The task is to find, among 15 iodine-doped crystals that contain selenium, one with a substitution energy of −0.4 eV within 0.1 eV. The substitution energy is calculated with MACE-MPA-0+D3(BJ) in MACE, candidate by candidate.

For each candidate, the distance to the site's neighbours from earlier calculations is listed below.

| candidate | crystal structure | defect | mean distance to neighbours (Å) |
|---|---|---|---|
| Ga4TeSe3 | P3m1 | I-doped, +2.4% biaxial strain in the (0001) plane, cell of 32 atoms | 2.76 |
| Zn3Cd3TeSe5 | P3m1 | I-doped, cell of 36 atoms | 2.90 |
| GaTlSeS | P3m1 | I-doped, cell of 32 atoms | 2.77 |
| W4SeS7 | P3m1 | I-doped, cell of 48 atoms | 2.72 |
| SnSe2 | CdI2 type | I-doped, cell of 27 atoms | 3.05 |
| MoSeS | Cm | I-doped, cell of 24 atoms | 2.74 |
| Sn2SeS3 | P3m1 | I-doped, cell of 24 atoms | 3.05 |
| GaIn3Se2S2 | P3m1 | I-doped, cell of 32 atoms | 2.78 |
| ZrHf2Se6 | P-3m1 | I-doped, cell of 36 atoms | 2.95 |
| ZrHfSe4 | P-3m1 | I-doped, cell of 36 atoms | 2.99 |
| Cd5TeSeS3 | R3m | I-doped, cell of 40 atoms | 3.00 |
| Zr2Hf3SeS9 | Cm | I-doped, cell of 30 atoms | 2.95 |
| In6TeSe3S2 | – | I-doped, sheet, cell of 36 atoms | 3.00 |
| HfSnSe4 | P-3m1 | I-doped, cell of 24 atoms | 2.98 |
| Al8Se7S | Pm | I-doped, cell of 32 atoms | 2.76 |

For iodine-doped crystals that contain selenium, earlier results link a larger distance to the site's neighbours mostly to a lower substitution energy. The next candidate is chosen accordingly.

The first candidate is I-doped In6TeSe3S2, with a substitution energy of 0.1 eV. Since the value is too high, we pick I-doped SnSe2, whose distance to the site's neighbours is larger at 3.05 Å. The result is −0.3 eV. The target of −0.4 eV is met, and the search ends with this crystal.